Among 14 crystals that contain barium, I searched for one with a Debye temperature within 10.00 K of 549.69 K, calculating the candidates one at a time with SevenNet-0 in SevenNet 0.13.0.

The known mean atomic mass of the candidates is as follows.

| candidate | structure | mean atomic mass (u) |
|---|---|---|
| Ba2ZrRuO6 | P4/mmm | 56 |
| Ba3ZrSn2O9 | P4/mmm | 59 |
| BaSr2Nb3O9 | P4/mmm | 49 |
| Ba2ZrSnO6 | P4/mmm | 58 |
| BaCaZr2O6 | Fm-3m | 46 |
| BaCaSn2O6 | P4/mmm | 51 |
| Ba2Hf2SO5 | I4/mmm | 74 |
| BaHfO2 | R3m | 87 |
| Ba3ZrNb2O9 | Cmmm | 56 |
| Ba2TiRuO6 | Fm-3m | 52 |
| Ba2Cu3AgO4 | C2/m | 64 |
| BaSr2Hf3O9 | P-3m1 | 66 |
| BaSrPb2O6 | P4/mmm | 74 |
| BaCaPt3O8 | R3m | 69 |

I relied on a trend seen in earlier results for crystals that contain barium: where the mean atomic mass is higher, the Debye temperature mostly falls. I started with Ba2ZrSnO6, which gives 488.46 K. The result lies below the target, so the next candidate was BaCaSn2O6, with a lower mean atomic mass of 51 u. Its result is 476.86 K. Here the result for BaCaSn2O6 went against the rule of thumb, away from the target. Since the mean atomic mass does not settle it, the search continues. Since the result is too low, the next candidate has a lower mean atomic mass. I chose BaCaZr2O6 (46 u), which gives 555.99 K. This crystal meets the target of 549.69 K, and I ended the search here.